**Finding the strain along [001] under uniaxial stress that gives Na2O (antifluorite) a set isotopically pure lattice thermal conductivity at 300 K**

The aim is to find the strain along [001] under uniaxial stress that gives Na2O (antifluorite) an isotopically pure lattice thermal conductivity at 300 K of 8.19 W/(m K), to within 0.06 W/(m K). We run calculations with PBEsol in VASP 6.6.1 to find it. Only the following settings are possible for the runs: -3, -2, -1 and 0 %.

The first run is at 0 %. It gives 8.06 W/(m K). The search started at one end of the range, and the result was too low. That leaves only the settings on one side. I chose −2 % for the next run. The result was 8.65 W/(m K). The target falls between the runs at −2 % and 0 %. The next run is at −1 %, in between. It gives 8.37 W/(m K). Between −1 % and 0 % there is no other setting. The target of 8.19 W/(m K) lies between their results, but neither is within the tolerance. The closest is 0 %, with 8.06 W/(m K). A linear estimate gives about −0.4 %.